The task is to find which of 13 crystals that contain boron comes to a minimum direct gap of 9.80 eV, allowing 0.20 eV. The candidates are calculated with HSE06@PBE in GPAW, one at a time. A separate method, PBE, was used to relax the crystal structures before these calculations were made. The mean atomic mass of each candidate is already known and is listed in the table below.

| candidate | mean atomic mass (u) |
|---|---|
| YAl4BN6 (P3m1) | 24.3 |
| Na7AgB4O10 (P1) | 21.5 |
| LiPbBO4 (I-4) | 41.3 |
| MgB2C2 (P-3m1) | 14.0 |
| BN (wurtzite) | 12.4 |
| GaB2As3 (Imm2) | 52.7 |
| Al2GaBP4 (Cm) | 32.3 |
| SrLi8MgB4O12 (P2/m) | 15.5 |
| AlIn3B2P6 (Cm) | 48.2 |
| AlGaBAs3 (P3m1) | 55.4 |
| B3SbP2 (Imm2) | 36.0 |
| Ca3BAsO3 (P6_3/mmc) | 31.7 |
| BAsO4 (I-4) | 25.0 |

Among crystals that contain boron, the minimum direct gap has mostly been found to decrease as the mean atomic mass becomes higher in earlier results, so this helped decide which candidate to try next.

The first calculation is for GaB2As3 and gives 1.52 eV. The value is too low. The next choice is therefore MgB2C2, which has a lower mean atomic mass of 14.0 u, and its result is 3.81 eV. Since the result is below the target, a crystal with a lower mean atomic mass is chosen next. This is BN, whose mean atomic mass is 12.4 u, and it gives 9.90 eV. This result is close enough to the target of 9.80 eV, so the search ends with this crystal after three runs.